## Screening crystals that contain indium for a chosen mean nearest-neighbour distance

I go through 15 crystals that contain indium one by one, calculating the mean nearest-neighbour distance with PBE in CP2K 2026.2, until one is within 0.040 Å of 2.069 Å.

Known mean atomic mass of each candidate:

| candidate | structure | mean atomic mass (u) |
|---|---|---|
| Ga3In3AsP5 | Cm | 65.3 |
| In5As4P | I-4m2 | 90.5 |
| VInO4 | P-42_1m | 38.3 |
| GaInSbAs | P3m1 | 95.3 |
| Sc2GaInO6 | P-3m1 | 37.0 |
| AlGa3In2Sb6 | Pmm2 | 99.7 |
| GaInSbN | Pmm2 | 80.1 |
| Lu2InPd2 | P4/mbm | 135.5 |
| In2NiAu | P2/m | 121.3 |
| In4Sb3As | R3m | 112.4 |
| AlIn2Cu3O6 | C2/m | 45.3 |
| Zr2InTlO6 | Amm2 | 59.8 |
| InAgSi2O6 | I-42m | 37.5 |
| AlIn2Sb3 | Imm2 | 103.7 |
| MgIn | WC type | 69.6 |

I go by a trend from earlier results for crystals that contain indium: the ones with a higher mean atomic mass mostly also have a larger mean nearest-neighbour distance.

For AlIn2Cu3O6, the first candidate, the mean nearest-neighbour distance is 1.929 Å.

Too low, so next a crystal with a higher mean atomic mass: Zr2InTlO6, at 59.8 u. It gives 2.063 Å.

That is the one. I stop here.